Using PBEsol in VASP, we search for the pressure that gives BaNi2As2 (I4/mmm) a volume per atom of 18.0 Å³, within 0.2 Å³. The settings available for the runs were 0, 4, 8 and 16 GPa, and no others.

We start at 0 GPa, which gives 19.4 Å³.

The value so far is too high. Since pressure lowers the volume per atom, the next setting should lie on the side that corrects this, so we try 8 GPa, which gives 17.7 Å³.

Between 0 GPa and 8 GPa the result crosses the target. At 4 GPa, in that range, we get 18.5 Å³.

The search ends without a match. The target of 18.0 Å³ falls between the results for the neighbouring settings 4 GPa and 8 GPa, but both miss it by more than the tolerance. Of the two, 8 GPa comes closest with 17.7 Å³, and a straight line between them meets the target at about 6.5 GPa.